# Determination of the biaxial strain in its plane at which Li4I2O (single layer) attains a target mean nearest-neighbour distance

It was to be determined at which biaxial strain in its plane the mean nearest-neighbour distance of Li4I2O (single layer) comes to 2.2086 Å within 0.0010 Å. Calculations were performed with UPET at the PET-OMAD-S level. Only the settings 0, +0.75, +1.5 and +2.25 % can be used for the runs.

At 0 %, a value of 2.1869 Å was obtained in the first run.

A value that is too low has been obtained up to this point. Since stretching a crystal usually moves its atoms apart, the setting +1.5 % is selected next, and the result is 2.2013 Å.

The last two results, joined by a straight line, place the target at about +2.26 %. At +2.25 %, the nearest setting available, 2.2088 Å was obtained.

This lies within the tolerance, and the search is ended.